Wanted is the strain along [0001] under uniaxial stress at which the band gap of Al3Sb2As (P3m1) comes to 0.946 eV, give or take 0.003 eV. The answer comes from calculations with LAK in VASP 6.6.1. Results can be obtained at -3, -1.5, 0, +1.5 and +3 % only.

A first calculation at 0 % yields 0.929 eV.

The value is too low. A single run gives no direction, so the next try is at −1.5 %. The result is 0.945 eV. At −1.5 %, the value of 0.945 eV meets the target of 0.946 eV.